At what share of Si replaced by C does the longitudinal speed of sound of Si (diamond) come to 13.2 km/s, within 0.5 km/s? Calculations with PBEsol in VASP 6.6.1 provide the answer. Only a fixed set of settings could be run, namely 0, 62.5, 87.5 and 100 %.

My first calculation was made at 100 % and gave 18.0 km/s. Since the first result, taken at the outermost setting, was too high, only one direction was left to explore. The next run used 87.5 % and returned 15.4 km/s.

The change was in the right direction but too small. A run at 62.5 % gave 12.9 km/s. This is within the tolerance, so the search ended there after three runs.